Tuning the maximum atomic spin moment of LiFe6Ge4 (R-3m) by share of Ge replaced by Si

The aim is to find the share of Ge replaced by Si at which the maximum atomic spin moment of LiFe6Ge4 (R-3m) reaches 1.63 μB, within 0.01 μB. This is determined with PBEsol calculations in VASP 6.6.1. Runs are available at 0, 25, 50, 75 and 100 % and at no intermediate or further settings.

A first run at 75 % results in 1.56 μB. The value is below the target, and the direction of change is not yet known, so a second run is done at 100 %, giving 1.54 μB.

Going the other way, to 50 %, gives 1.58 μB, because the previous step moved away from the target. The last step went in the right direction but not far enough, so the next run is at 0 %. It gives 1.63 μB. Since this is close enough to 1.63 μB, the search is complete.